I looked for a crystal among 9 crystals that contain nickel with a formation energy of -0.472 eV/atom within 0.020 eV/atom, calculating one candidate at a time with LDA in CP2K. Below is the mean atomic mass of each candidate, which is already known.

```json
[
  {"candidate": "Ni2Sn (P6_3/mmc)", "mean atomic mass (u)": 79},
  {"candidate": "Al2Ni3Cu3 (Pmm2)", "mean atomic mass (u)": 53},
  {"candidate": "CoNiSi4 (Pmmn)", "mean atomic mass (u)": 38},
  {"candidate": "InNi2 (P6_3/mmc)", "mean atomic mass (u)": 77},
  {"candidate": "NiSb2O6 (P-31m)", "mean atomic mass (u)": 44},
  {"candidate": "NiCu2Hg (P4/mmm)", "mean atomic mass (u)": 97},
  {"candidate": "ZrNi (Cmcm)", "mean atomic mass (u)": 75},
  {"candidate": "LaNi5 (P6/mmm)", "mean atomic mass (u)": 72},
  {"candidate": "MgNi (CsCl type)", "mean atomic mass (u)": 41}
]
```

Among crystals that contain nickel, a higher mean atomic mass has mostly gone with a higher formation energy in earlier results. That guided the choice here. The first candidate is Ni2Sn, with a formation energy of -0.089 eV/atom. The result is above the target, so I took Al2Ni3Cu3, with a lower mean atomic mass of 53 u. It gives -0.353 eV/atom. The linear estimate from the last two results is a mean atomic mass of about 41 u. The closest remaining candidate is MgNi, at 41 u, giving 0.008 eV/atom. Against the rule of thumb, MgNi moved the value away from the target. The mean atomic mass evidently does not decide alone. I continued from there. Since the value is too high, the next choice is CoNiSi4, whose mean atomic mass is lower at 38 u. The result is -0.491 eV/atom. So this crystal is the one that was wanted, and no further candidates need to be checked.